Calculations with PET-OMAD-S, run in UPET, were set up to find the share of As replaced by N at which the shear modulus of GaAs (zinc blende) reached 65.2 GPa, give or take 1.0 GPa. Only a fixed set of settings was available for the simulations: 0, 25, 50, 75 and 100 %.

The search began at 0 %, which gave 37.5 GPa.

An extreme setting opened the search and produced a value below the target. The next step therefore went the only way left, to 25 %, where the result was 45.6 GPa.

The last two runs, joined by a straight line, pointed to roughly 85 %. At 75 %, the closest setting on offer, the result was 67.5 GPa.

With the target somewhere between 25 % and 75 %, a run at 50 % followed. The result was 61.8 GPa.

Although 65.2 GPa fell between the values for 50 % and 75 %, neither was within the tolerance, and no setting lay between them. 75 % was the closer, giving 67.5 GPa. A straight-line estimate between the pair placed the target at about 65 %.